We want the biaxial strain in the (0001) plane at which YAlN2 (P3m1) has a volume per atom of 13.80 Å³, to within 0.05 Å³. To find it we run PBEsol in Quantum ESPRESSO 7.5 at several settings. Runs are possible only at -3, -1.5, 0, +1.5 and +3 %.

We start at 0 % and get 14.10 Å³. The current result is too high. It helps to recall that stretching a crystal usually gives it more volume. Following that, we moved to -3 %, with a result of 13.67 Å³. A linear estimate from the last two runs points to about -2.1 %. We run at the closest available setting, -1.5 %, and get 13.90 Å³. We stop here with no setting that works. The results for -3 % and -1.5 % lie on either side of 13.80 Å³, and these two settings are next to each other, so there is nothing in between to try. Neither is within the tolerance. The closest is -1.5 %, giving 13.90 Å³, and a straight line between the two results crosses the target at about -2.2 %.